Problem: 11 crystals that contain nitrogen are candidates for a band gap of 4.37 eV, within 0.20 eV. We calculate them one by one with vdW-DF-cx in Quantum ESPRESSO 7.5. The geometries come from an earlier relaxation with another method, r2SCAN+rVV10.

Known beforehand is the mean atomic mass of every candidate:

\begin{tabular}{lrr}
\hline
candidate & structure & mean atomic mass (u) \\
\hline
InB2N3 & Fmm2 & 29.7 \\
BN & zinc blende & 12.4 \\
BN & Fmm2 & 12.4 \\
AlB3Sb2N2 & P3m1 & 41.4 \\
BN & P6\_3/mmc & 12.4 \\
AlB3P2N2 & P3m1 & 18.7 \\
BN & P-6m2 & 12.4 \\
GaB2N3 & Fmm2 & 22.2 \\
BN & wurtzite & 12.4 \\
ScB2N3 & Fmm2 & 18.1 \\
AlB2N3 & Fmm2 & 15.1 \\
\hline
\end{tabular}

Use the trend found earlier for crystals that contain nitrogen: a higher mean atomic mass mostly means a smaller band gap.

The search begins with ScB2N3, giving 0.80 eV. To bring the value up, we choose a lower mean atomic mass. BN (zinc blende) has 12.4 u and gives 4.42 eV. The search ends here: this crystal is the one sought, after two runs.